At which pressure does the mean nearest-neighbour distance of BaZrAl2O6 (R32) come to 1.973 Å, within 0.002 Å? This is found out here by a series of calculations with PBEsol, carried out in VASP 6.6.1. Runs are restricted to a fixed set of settings, namely 0, 3, 6 and 12 GPa.

At 0 GPa, the first run gives 1.991 Å. A value that is too high has been obtained. As pressure usually brings the atoms closer together, the next run is made at 3 GPa. This run yields 1.981 Å.

From the last two runs, a straight line gives about 5.4 GPa for the target. The closest available setting, 6 GPa, is chosen, and 1.972 Å is found. This is within the tolerance, so the search is complete.